Using r2SCAN+D3(BJ) in VASP, we calculated the density for one candidate at a time in order to find which of 11 crystals that contain molybdenum reaches 7.602 g/cm³ within 0.200 g/cm³.

For each candidate the mean atomic mass is already available, and the values are listed below.

```
candidate	mean atomic mass (u)
VW2MoS8 (Pmm2)	64.3
Hg2MoO4 (P2_1/c)	80.2
WMoS4 (P-3m1)	68.0
MoN (C2/m)	55.0
VMoS4 (C2/m)	45.9
VWMo2S8 (Pm)	56.9
MoS2 (R3m)	53.4
W3MoTe4Se4 (Cm)	122.8
ReMo3Se2S6 (P3m1)	68.7
W3MoTe2Se6 (Pmm2)	114.7
WMoTeS3 (Cm)	83.9
```

The selection relied on a trend seen in earlier results for crystals that contain molybdenum, in which a higher mean atomic mass usually accompanies a higher density.

The first candidate, VWMo2S8, gave a density of 5.299 g/cm³. Since the value was too low, Hg2MoO4 was calculated next, its mean atomic mass of 80.2 u being higher. The result was 7.563 g/cm³. This crystal thus satisfies the target of 7.602 g/cm³ and concludes the search.